Adjusting share of Y replaced by Zr to reach a set density of states near the Fermi level in YP (rock salt)

The question was which share of Y replaced by Zr gave YP (rock salt) a density of states near the Fermi level of 0.215 states/eV per atom, within 0.004 states/eV per atom. It was answered with calculations using PBEsol in GPAW. Runs were possible only at the following settings: 0, 6.25, 12.5 and 25 %.

At 12.5 %, the first run gave 0.162 states/eV per atom. The result was too low. With only one point, the direction was unknown, so 25 % was tried next, and it gave 0.214 states/eV per atom. The result lay close enough to the target of 0.215 states/eV per atom, so the search stopped here.